Finding the thickness of a film with (110) faces at which CuAu (P4/mmm) reaches a target work function

To answer at which thickness of a film with (110) faces the work function of CuAu (P4/mmm) reaches 4.58 eV within 0.01 eV, runs with PBE in GPAW are carried out. Only the settings 6.2, 8.2, 10.3 and 12.3 Å were available for the runs.

A first run is made at 8.2 Å and gives 4.50 eV. This is too low, and a single run does not show which way to go, so a second run is made at 6.2 Å. It gives 4.58 eV. Here the tolerance is met, and the search stops after two runs in total.